Finding the strain along [001] under uniaxial stress that sets the transverse strain of IrO2 (rutile)

We wish to know the strain along [001] under uniaxial stress at which the transverse strain of IrO2 (rutile) comes to -1.0 %, give or take 0.1 %. Calculations with optB88-vdW, carried out in VASP, will settle the question. It should be borne in mind that the computations are limited to -3, -1.5, +1.5 and +3 %.

The first run, at -1.5 %, gives 0.5 %.

As the current value is too high and a crystal that is stretched in one direction usually shrinks across it, the search moves to +1.5 %. This gives -0.5 %.

A linear estimate from the last two runs puts the target at roughly +3.0 %. The nearest setting we can use is +3 %, and there the result is -0.9 %.

This lies within the tolerance, so we are finished after three runs.

Collecting the runs together in the order in which they were made gives the following table.

```
strain (%),transverse strain (%)
-1.5,0.5
1.5,-0.5
3,-0.9
```